The search covers 12 crystals of two elements for a minimum direct gap of 2.6 eV ± 0.3 eV. Each candidate is calculated separately with sX-LDA in VASP. Before the calculations, each structure was relaxed with r2SCAN.

The candidates, with their known mean atomic mass:

```
candidate     structure  mean atomic mass (u)
AlAs        zinc blende                 50.95
HgTe             P3_221                164.09
Ca2C       antifluorite                 30.72
AlAs           P4_2/mnm                 50.95
MgTe           P4_2/mnm                 75.95
MgC2             rutile                 16.11
CaF2           P6_3/mmc                 26.02
CaF2               Pnnm                 26.02
HgS            P4_2/mnm                116.33
CaF2           fluorite                 26.02
Y2O3              P-3m1                 45.16
CdTe        zinc blende                120.00
```

Earlier results for crystals of two elements show that those with a higher mean atomic mass mostly have a smaller minimum direct gap. This guides the choice of the next candidate.

Candidate one, Y2O3, yields 5.7 eV.

The value is too high. MgTe, whose mean atomic mass is higher at 75.95 u, gives 2.7 eV.

The result lies within the tolerance, so the search stops at this crystal.